VASP calculations with r2SCAN guide the search. The target is a volume per atom of 13.65 Å³ for LaScO3 (P3m1), within 0.04 Å³. We vary the pressure. We restrict the search to the settings we can compute, which are 0, 2, 4 and 8 GPa.

The search starts at 0 GPa, with a result of 13.89 Å³.
Physics points the way here: pressure lowers the volume per atom. With the value too high, we pick 4 GPa. The result is 13.47 Å³.
The last two runs give a linear estimate of about 2.3 GPa. We choose 2 GPa, the closest setting, and find 13.66 Å³.
That is close enough to 13.65 Å³, and we stop here after three runs.